**Point defects in crystals that contain lanthanum: selection by gap between filled and empty levels**

Question: which of 11 point defects in crystals that contain lanthanum has a gap between filled and empty levels of 4.0 eV, within 0.2 eV? The gap between filled and empty levels is calculated with PBEsol in VASP, one candidate at a time.

Known changes in volume per atom of the candidates, from earlier calculations:

```
candidate  crystal structure                      defect  change in volume (%)
LaAl2BiO6                R32  Mg-doped, cell of 40 atoms                 -1.10
LaB2ClO4                 P-1   F-doped, cell of 32 atoms                 -0.32
LaAlO3                  Imma                    12.5% Zn                  1.67
LaCuSeO               P4/nmm                      25% Sr                  2.94
KLaHf2O6               I-42m  Na-doped, cell of 40 atoms                 -0.51
La2Pt2O7               Fd-3m  Bi-doped, cell of 44 atoms                 -0.32
LiLa4AuO8               Cmmm  Ba-doped, cell of 28 atoms                  2.42
LaTaO4                Cmc2_1  Hf-doped, cell of 24 atoms                  1.33
LaYAl2O6                Imm2  Sc-doped, cell of 40 atoms                 -1.39
LaScTa2O8                 Cm   P-doped, cell of 24 atoms                 -0.34
La2SeO2                P-3m1   S-doped, cell of 30 atoms                 -0.75
```

Since earlier results for point defects in crystals that contain lanthanum mostly pair a larger change in volume per atom with a smaller gap between filled and empty levels, the search is guided by the change in volume per atom.

1. S-doped La2SeO2 is calculated first and gives 2.4 eV.
2. The value falls short of the target, so the choice moves to a smaller change in volume per atom. Sc-doped LaYAl2O6 (-1.39 %) gives 3.8 eV.

The search is over: this is the crystal sought. Total: two runs.